Among 9 crystals of three elements, one with a minimum direct gap of 1.424 eV, within 0.200 eV, is sought. The minimum direct gap is obtained with HSE06@PBE in GPAW 26.7.0, one candidate per run. Geometries come from a prior relaxation with PBEsol. Each candidate's mean atomic mass is known beforehand and is given in the table below.

```
candidate  structure  mean atomic mass (u)
K2SnCl6        Fm-3m                 45.51
CsRbH2        P4/mmm                 55.10
B3P2N         Cmc2_1                 18.06
Ca2SnO4         Pbam                 37.55
SrClF         P4/nmm                 47.36
SrCa2F6       I4/mmm                 31.31
Zn2TeS         P-4m2                 72.60
AlIn2As3          Cm                 80.23
YAlS3           Imma                 42.41
```

The candidates are crystals of three elements. For such crystals of three elements, earlier results link a higher mean atomic mass with a smaller minimum direct gap in most cases. The choice relies on this link.

For the first candidate, CsRbH2, the minimum direct gap comes out as 3.856 eV.

Above target. Next is Zn2TeS, chosen for its higher mean atomic mass (72.60 u), with the result 1.823 eV.

Joining the two most recent results by a straight line indicates a mean atomic mass of about 76.03 u. Among those left, AlIn2As3 (80.23 u) lies nearest and gives 1.044 eV.

No remaining candidate has a mean atomic mass between 72.60 u and 80.23 u, which is where the results and the search rule place the wanted crystal. The search therefore ends without a match after three runs. Of the crystals computed, AlIn2As3 came closest, with 1.044 eV.